The aim is the pressure giving SiC (zinc blende) an electronic permittivity of 6.929, within 0.006, found by PW91 calculations in VASP. Values exist only at 0, 2.5, 5, 7.5 and 10 GPa, with no intermediate settings.

The first run, at 0 GPa, gives 6.965.

A value above the target at the outermost setting leaves settings on one side only. The next, 2.5 GPa, yields 6.932.

The result matches the target of 6.929 within the tolerance, so the search ends after two runs.